At which share of Sn replaced by Si does the density of K2SnO3 (Pnma) reach 3.68 g/cm³, within 0.04 g/cm³? We answer this with LDA calculations in SIESTA 5.4.2. The calculations can be set up for the following settings and no others: 0, 25, 50, 75 and 100 %.

Starting at 100 % gives 3.23 g/cm³. The first result, taken at an end of the range, was too low. This leaves only one direction open. Running with 75 % gives 3.48 g/cm³.

A straight line through the last two points hits the target at about 55 %. At 50 %, the closest available, we obtain 3.69 g/cm³. This falls within the tolerance. The search is complete after three runs.